We want the lattice parameter c of Nb4MoN5 (R-3m) to be 37.11 Å, within 0.03 Å, and vary the pressure to get there. The calculations use PBEsol in the unnamed code. Only the following settings can be run: 0, 5, 10 and 20 GPa.

A first calculation at 5 GPa gives 37.29 Å. Current value: too high. Because pressure usually shortens the lattice parameters, the search moves toward 10 GPa. Result: 37.12 Å. That is close enough to the target 37.11 Å, and the search ends after two runs.